Here the target is a density of 10.72 g/cm³, within 0.20 g/cm³. There are 15 crystals that contain hafnium to choose from. We work through them one at a time with HSE06 in the unnamed code.

The mean atomic mass of each candidate is known in advance. Here it is.

```
candidate,structure,mean atomic mass (u)
HfIn3N4,Pm-3m,72.37
Hf2C,R-3m,123.00
HfTi2MoSi4,Pm,60.31
ZrHfO4,Pc,55.62
HfO2,P4_2/nmc,70.16
Hf2N2O,I4/mmm,80.20
ZrHfTiAlN,Amm2,71.71
HfTi2VN4,Pmm2,47.65
KSrHf2O6,P4/mmm,57.97
ZrHfAl4,F-43m,62.94
HfInN2,P4/mmm,80.33
ZrHfV4,Cm,78.91
Hf5NbB4,P4/m,102.86
YHfN2,R-3m,73.85
Hf2SiSnO8,Immm,52.65
```

In crystals that contain hafnium, mean atomic mass and density mostly move together. Those with a higher mean atomic mass tend to have a higher density. We choose with this in mind. Start with HfTi2VN4. The calculated density is 8.17 g/cm³. A higher mean atomic mass should bring the value up. So we try YHfN2, at 73.85 u. The result is 9.58 g/cm³. The last two results, joined by a straight line, point to a mean atomic mass of roughly 95.03 u. Next: Hf5NbB4 (102.86 u), result 11.95 g/cm³. A straight line through the last two results puts the target at a mean atomic mass of about 87.80 u. Of the candidates left, HfInN2 comes nearest, at 80.33 u, and it gave 10.83 g/cm³. HfInN2 meets the target with 10.83 g/cm³. The search took four runs.